The task was to find the strain along [001] under uniaxial stress at which the minimum direct gap of AlGa3As2P2 (Pmm2) reached 1.03 eV, within 0.01 eV. This was determined with PBEsol calculations in GPAW. The structures were not relaxed in these runs. They had been relaxed earlier with PBE. Runs were possible only at -1, 0, +1 and +2 %.

The starting point was +2 %. The result was 0.98 eV. The initial setting was at one end of the range, and the result was too low. All remaining candidates lay on one side of it. The next run used 0 % and gave 1.07 eV.

A linear estimate from the last two results put the target at about +0.9 %. The run was made at +1 %, the closest setting, and gave 1.03 eV. That value lay within the tolerance, and the search was closed.